The task is to find the shear strain between [010] and [100] that brings the band gap of Si4GeSn2C5 (Cm) to 0.256 eV, within 0.004 eV. Each run is a calculation with r2SCAN in the unnamed code. The calculations are limited to the settings 0, +2.25, +4.5 and +6.75 %.

A first calculation at 0 % yields 0.201 eV. A first result below the target at the outermost setting leaves only one direction open. The search therefore turns to +2.25 % and finds 0.215 eV. The direction is correct. The step was too small, so we try +6.75 %. This gives 0.284 eV. We draw a straight line through the last two results. It meets the target near +4.9 %. We run at +4.5 %, the closest setting, and get 0.255 eV. The value matches the target within the tolerance. The search is complete after four runs.

The table that follows repeats each run described above. The runs are given in the order in which they were made.

```
strain (%)  band gap (eV)
0                   0.201
2.25                0.215
6.75                0.284
4.5                 0.255
```